The task was to determine at which biaxial strain in the (0001) plane GaP (wurtzite) has a minimum direct gap of 1.85 eV to within 0.03 eV. I answered it with G0W0@PBE runs in VASP. The geometries come from a prior relaxation with r2SCAN. Calculations can be carried out at -1.5, -0.75, 0, +0.75 and +1.5 % and at no other setting.

I began with a run at 0 %, which gave 2.13 eV.

The value is above the target. To find the direction, I tried +1.5 %, which gave 1.85 eV. The result lies within the tolerance of the target, so no further runs are needed.